**Strain along [100] under uniaxial stress and the effective electron mass of HgO (Pnma)**

The strain along [100] under uniaxial stress required for HgO (Pnma) to have an effective electron mass of 1.06 mₑ, within a tolerance of 0.01 mₑ, is found through a series of r2SCAN+rVV10 calculations in VASP. Calculations are available only at the settings -1.5, -0.75, 0, +0.75 and +1.5 %.

At -1.5 %, the initial run gives 1.02 mₑ. The value from the first run, made at the end of the available range, is too low. The search accordingly moves to the settings that remain on one side, beginning with -0.75 %, which gives 1.06 mₑ. The result therefore matches the target of 1.06 mₑ within the tolerance, and no further runs are needed.